For SnSe2 (CdI2 type), we want a minimum optical phonon frequency of 129 cm⁻¹ (within 1 cm⁻¹) and ask which biaxial strain in the (0001) plane gives it. Calculations with PBE+D3(BJ) in VASP 6.6.1 were used to find out. Our choice was restricted to the settings we could actually run, which were -3, -1.5, 0, +1.5 and +3 %.

The run at 0 % comes out at 123 cm⁻¹. The value is below the target, but from a single run we do not know in which direction to move. A second run at -1.5 % gives 122 cm⁻¹. That step made things worse, so we turned around and ran +1.5 %, which gives 126 cm⁻¹. A straight line through the last two runs reaches the target at about +3.8 %. The nearest setting we can use is +3 %, and it gives 129 cm⁻¹. That is within the tolerance, so the search stops here.